We search 8 crystals that contain manganese for a mean nearest-neighbour distance of 2.645 Å, within 0.030 Å, calculating one candidate after another with PBEsol in VASP 6.6.1. Here is the mean atomic mass of every candidate, which we know beforehand.

| candidate | mean atomic mass (u) |
|---|---|
| MnFe2CuGe2 (P3m1) | 63 |
| Li2MnF4 (Cmmm) | 21 |
| MnCu2N2 (P-3m1) | 42 |
| MnNiPd2 (Pmm2) | 82 |
| MnCo3Si3Pb (R3) | 65 |
| MgMnBi2 (P4/nmm) | 124 |
| MnCdS2 (R3m) | 58 |
| Mn3PtRu2Sb3 (P3m1) | 103 |

Earlier results for crystals that contain manganese show that those with a higher mean atomic mass mostly have a larger mean nearest-neighbour distance. We use this to choose the next candidate.

For MnCdS2, the first candidate, the mean nearest-neighbour distance is 2.416 Å. Too low, which points to a higher mean atomic mass. MnNiPd2, at 82 u, gives 2.572 Å. A straight line through the last two results puts the target at a mean atomic mass of about 93 u. The nearest remaining candidate is Mn3PtRu2Sb3, at 103 u, and it gives 2.587 Å. Too low. We move to a higher mean atomic mass and take MgMnBi2, with 124 u, which gives 2.952 Å. So here is where the search ends. Going by the results so far and the rule we searched with, the crystal we want should have a mean atomic mass between 103 u and 124 u. None of the untried candidates falls in that window. The closest we got was Mn3PtRu2Sb3, at 2.587 Å.